# Choosing a crystal with a set band gap from a group of crystals with the rutile structure

This search looked for a crystal among 8 crystals with the rutile structure with a band gap of 1.268 eV, within 0.200 eV. The band gap was computed one candidate at a time, with PBE in Elk 10.4.9. The atomic positions and cell shapes came from an earlier relaxation with LDA.

The known mean atomic mass of the candidates is listed in the next table.

| candidate | mean atomic mass (u) |
|---|---|
| HgH2 | 67.54 |
| CuH2 | 21.85 |
| CeO2 | 57.37 |
| SrH2 | 29.88 |
| SiO2 | 20.03 |
| CaH2 | 14.03 |
| MgH2 | 8.77 |
| MgF2 | 20.77 |

Among crystals with the rutile structure, a higher mean atomic mass had mostly come with a smaller band gap in earlier results, so this trend was followed when picking candidates.

For the first candidate, MgF2, the band gap was 7.436 eV. Since the result was above the target, I moved to a higher mean atomic mass and took HgH2 (67.54 u). This gave 1.287 eV. Since this was close enough to 1.268 eV, this crystal was the one looked for and the search ended after two runs.